The band gap of BeCdSeS (P3m1) is to be brought to 0.70 eV, within 0.01 eV, by choice of the biaxial strain in the (0001) plane. Runs at several settings are calculated with PBEsol in Quantum ESPRESSO. No settings other than -2.25, -1.5, -0.75 and 0 % are accessible for the runs.

The first run is made at 0 %, and 0.99 eV is obtained. Too high a value was returned by the first run, made at an extreme setting. This left settings on a single side, of which −0.75 % was taken next. It gave 0.90 eV.

A straight line through the last two runs reaches the target at about −2.42 %. The nearest available setting, −2.25 %, gives 0.70 eV. The result lies close enough to the target, and no further runs are needed. In total, three runs were made.